At which pressure does Sc2Al2InN5 (Immm) have a change in volume per atom of -0.714 %? A deviation of up to 0.100 % is accepted. The search uses SevenNet-l3i5 calculations run in SevenNet 0.13.0. Only the settings 1.5, 3, 4.5 and 6 GPa are available for runs.

The search starts at 3 GPa. The result is -1.484 %. The value falls short of the target. One result does not fix the direction. A second run at 6 GPa yields -2.894 %.

Drawing a straight line through the last two runs puts the target at about 1.4 GPa. The run is made at 1.5 GPa, as close as possible. It gives -0.751 %. This lies within the tolerance. The search ends after three runs.